### Band gap across crystals that contain fluorine: a targeted search

Target: a band gap of 6.436 eV ± 0.200 eV. Candidates: 11 crystals that contain fluorine. Method: HSE06@PBE, GPAW 26.7.0, one candidate per run. No relaxation was performed at this stage. The structures had already been relaxed with PBEsol.

The mean atomic mass of each candidate is already known and is listed below.

\begin{tabular}{lr}
\hline
candidate & mean atomic mass (u) \\
\hline
Ba3CdF8 (Pm) & 56.37 \\
Rb2YTe2F (Cmmm) & 89.01 \\
NaHF2 (I4/mcm) & 15.50 \\
BaCa2F6 (P-3m1) & 36.83 \\
BaGaBO3F2 (P6\_3/m) & 37.98 \\
RbKMg2F6 (P4/mmm) & 28.72 \\
ZnPtF6 (R-3) & 46.81 \\
CsRbClF (P4/mmm) & 68.21 \\
InF3 (R-3c) & 42.95 \\
K3LiF4 (Pm-3m) & 25.03 \\
Rb2SnF6 (P-3m1) & 44.85 \\
\hline
\end{tabular}

The choice is guided by earlier results for crystals that contain fluorine: in most of them, a higher mean atomic mass is accompanied by a smaller band gap.

The first candidate is Rb2YTe2F, and its band gap comes out at 1.688 eV. Below target. Next: ZnPtF6, lower mean atomic mass (46.81 u). Result: 4.336 eV. The result falls short of the target. The next candidate therefore has a lower mean atomic mass: RbKMg2F6 (28.72 u), which gives 9.546 eV. A straight line through the last two results puts the target at a mean atomic mass of about 39.52 u. Of the remaining candidates, BaGaBO3F2 (37.98 u) comes nearest, and it gives 7.190 eV. On a linear estimate the target corresponds to a mean atomic mass of about 40.94 u. Among those left, InF3 lies closest with 42.95 u. Its result is 6.353 eV. This is the crystal that was sought, and the search ends.